### Matching a chosen formation energy among crystals that contain niobium: a worked exercise

The task is to find, among 8 crystals that contain niobium, a crystal with a formation energy of -1.12 eV/atom, within 0.10 eV/atom. The formation energy is computed for one candidate after another, using r2SCAN in VASP 6.6.1.

The table lists the mean nearest-neighbour distance of each candidate. These values come from earlier calculations.

```json
[
  {"candidate": "TaNbV2Ni12", "structure": "Fmm2", "mean nearest-neighbour distance (Å)": 2.460},
  {"candidate": "Hf2NbIrO8", "structure": "Cmm2", "mean nearest-neighbour distance (Å)": 2.012},
  {"candidate": "NbMoN2", "structure": "P-3m1", "mean nearest-neighbour distance (Å)": 2.190},
  {"candidate": "Hf2NbMoN4", "structure": "P-6m2", "mean nearest-neighbour distance (Å)": 2.209},
  {"candidate": "ZrNbC2", "structure": "Pmmn", "mean nearest-neighbour distance (Å)": 2.265},
  {"candidate": "Nb2CoNi2Si4", "structure": "P3m1", "mean nearest-neighbour distance (Å)": 2.350},
  {"candidate": "HfNb2N3", "structure": "P2/m", "mean nearest-neighbour distance (Å)": 2.199},
  {"candidate": "HfTiNbWO8", "structure": "Pm", "mean nearest-neighbour distance (Å)": 1.992}
]
```

Earlier results give us a guide for crystals that contain niobium. The mean nearest-neighbour distance and the formation energy mostly rise together in them. So a larger mean nearest-neighbour distance points to a higher formation energy.

Step 1: calculate HfTiNbWO8. The result is -2.95 eV/atom. That value is too low. A larger mean nearest-neighbour distance should help, so we try Nb2CoNi2Si4 (2.350 Å). The result is -0.20 eV/atom. A linear estimate from the last two results suggests a mean nearest-neighbour distance of about 2.230 Å. Among those left, Hf2NbMoN4 is nearest, at 2.209 Å. Its result is -1.32 eV/atom. From the last two points, a straight line predicts a mean nearest-neighbour distance of roughly 2.234 Å. The nearest remaining crystal is ZrNbC2, with 2.265 Å. It yields -0.90 eV/atom. The results so far, together with the rule that guided the search, place the wanted crystal at a mean nearest-neighbour distance between 2.209 Å and 2.265 Å. None of the untried candidates has a mean nearest-neighbour distance in that range. The closest result was that of Hf2NbMoN4, at -1.32 eV/atom. The search therefore ends here without a match.